In this section I try to find which of 9 crystals that contain iridium has a mean nearest-neighbour distance of 2.648 Å to within 0.010 Å, calculating the mean nearest-neighbour distance of one candidate after another with PBEsol in VASP 6.6.1. For each candidate, the mean atomic mass is already known, as shown in the table below.

<table>
<tr><th>candidate</th><th>structure</th><th>mean atomic mass (u)</th></tr>
<tr><td>Ba2SrIrO6</td><td>Fm-3m</td><td>65</td></tr>
<tr><td>Ga2CoIr</td><td>P4/mmm</td><td>98</td></tr>
<tr><td>Al4CoCu2Ir</td><td>P4mm</td><td>61</td></tr>
<tr><td>Ti2Al2RhIrRu2</td><td>I4mm</td><td>81</td></tr>
<tr><td>IrRu3</td><td>Pmm2</td><td>124</td></tr>
<tr><td>Ag3Ir3Sb2</td><td>P4mm</td><td>143</td></tr>
<tr><td>CoNi2IrSi4</td><td>Pm</td><td>60</td></tr>
<tr><td>Fe2NiIr</td><td>P2/m</td><td>91</td></tr>
<tr><td>Cu6PtIr</td><td>P-6m2</td><td>96</td></tr>
</table>

Among crystals that contain iridium, previous results suggest that when the mean atomic mass is higher, the mean nearest-neighbour distance is mostly larger too, so this relation was used to select candidates.

I started with Cu6PtIr, and its mean nearest-neighbour distance comes out as 2.562 Å.

Since the result is too low, I chose a crystal with a higher mean atomic mass next, namely IrRu3 (124 u), and it gives 2.642 Å.

As this falls within the allowed deviation from 2.648 Å, this crystal is the one that was sought, and the search stopped here.